# Target volume per atom within crystals that contain scandium

Candidates are calculated one after another until one has a volume per atom of 14.44 Å³, within 0.20 Å³. The pool holds 8 crystals that contain scandium. The method is SevenNet-0 in SevenNet 0.13.0. The mean atomic mass of each candidate is already known. The table lists it.

| candidate | mean atomic mass (u) |
|---|---|
| BaScNbPbO6 (R3) | 58 |
| Ba2LiScO4 (P4/mmm) | 49 |
| ScZn3 (P6_3/mmc) | 60 |
| ScAl3O6 (R32) | 22 |
| KScHf2O6 (I-42m) | 54 |
| Sc3MnBC3 (Cm) | 30 |
| Sc2GeTe4 (Fmmm) | 96 |
| ScTaO4 (Cmmm) | 48 |

Earlier results for crystals that contain scandium show a trend. Those with a higher mean atomic mass mostly have a larger volume per atom. This guides the choice of candidate.

Candidate one is Sc3MnBC3. The calculated value is 11.70 Å³.

This is below the target. The next candidate should have a higher mean atomic mass. The choice is ScTaO4 (48 u), which gives 12.25 Å³.

The value is too low. The search moves to a higher mean atomic mass. For BaScNbPbO6, with 58 u, the result is 14.31 Å³.

The crystal matches the target within the tolerance. No further candidates are needed.